## Screening crystals that contain vanadium for a target density of states near the Fermi level

To find which of 10 crystals that contain vanadium reaches a density of states near the Fermi level of 0.65 states/eV per atom (within 0.02 states/eV per atom), candidates were run one by one with MS-PBEl in VASP 6.6.1. The table below lists the volume per atom of each candidate, taken from earlier calculations.

```
candidate         volume per atom (Å³)
V3Ga2WC2 (P3m1)                   12.2
V2Si3Ge (Amm2)                    13.1
V2GaC (R-3m)                      11.9
Ta2VN3 (R32)                      10.1
V2Sn (I4/mmm)                     15.7
V3Al2WC2 (P3m1)                   12.3
V2Al (I4/mmm)                     14.2
VW2N3 (R32)                        9.7
Ta2VCN2 (Pm)                      10.9
Ti2VSi2 (P4/mbm)                  14.6
```

Among crystals that contain vanadium, a larger volume per atom has mostly gone with a higher density of states near the Fermi level in earlier results, and the search uses this as a guide.

1. V3Al2WC2 was calculated first and gives 0.55 states/eV per atom.
2. Too low. Moving to a larger volume per atom, the next candidate is V2Si3Ge (13.1 Å³), which gives 0.41 states/eV per atom.
3. The result for V2Si3Ge moved away from the target, against the rule of thumb, so volume per atom is not all that counts. The search continues. With the result too low, the search moves to V2Sn, whose volume per atom is 15.7 Å³, a larger value. It yields 0.66 states/eV per atom.

Target of 0.65 states/eV per atom met. This crystal is the one the search was after.